Take 14 films that contain phosphorus. We look for a net spin moment per atom of 1.180 μB, with a tolerance of 0.050 μB. We calculate one crystal after another with PBEsol in VASP. Here is the mean nearest-neighbour distance of each candidate. We know these from earlier calculations.

\begin{tabular}{lrrr}
\hline
candidate & crystal structure & film & mean nearest-neighbour distance (Å) \\
\hline
SrMn2P2(11-20) & P-3m1 & 7.5 Å & 2.3804 \\
La2GdP3(001) & – & 8 Å, La at the surface & 2.8275 \\
BaFe2AsP(100) & I4mm & 3.8 Å & 2.4196 \\
SrCo2P2(101) & I4/mmm & 3.5 Å & 2.3088 \\
CaCo2P2(100) & I4/mmm & 5.7 Å & 2.2803 \\
LiCoPO4(100) & I-4 & 7.1 Å & 1.6410 \\
Fe3NiP2(100) & Pmn2\_1 & 5.3 Å & 2.2076 \\
Fe2Sb3P(010) & – & 13 Å, P at the surface & 2.3854 \\
Fe2Ni2AsP(11-20) & R-3m & 7.4 Å & 2.2247 \\
LaCo2P2(101) & I4/mmm & 10.6 Å & 2.3207 \\
Ce2PTe(001) & – & 12 Å, P at the surface & 2.9305 \\
NiP2O6(11-20) & P-31m & 6.7 Å & 1.6623 \\
GdP(001) & rock salt & 11.3 Å & 2.7925 \\
GdZr2P3(001) & – & 8 Å, Zr at the surface & 2.6427 \\
\hline
\end{tabular}

We can lean on earlier results for films that contain phosphorus. In those, the net spin moment per atom is mostly larger where the mean nearest-neighbour distance is larger. So we pick candidates with that in mind.

The search begins with Fe3NiP2(100). Its net spin moment per atom is 0.811 μB. That is too low. So we want a crystal whose mean nearest-neighbour distance is larger. We take SrMn2P2(11-20), with a mean nearest-neighbour distance of 2.3804 Å. It gives 0.851 μB. Below target. We go to GdZr2P3(001), with its larger mean nearest-neighbour distance of 2.6427 Å, and get 1.153 μB. This is close enough to 1.180 μB. So this crystal is the one we wanted.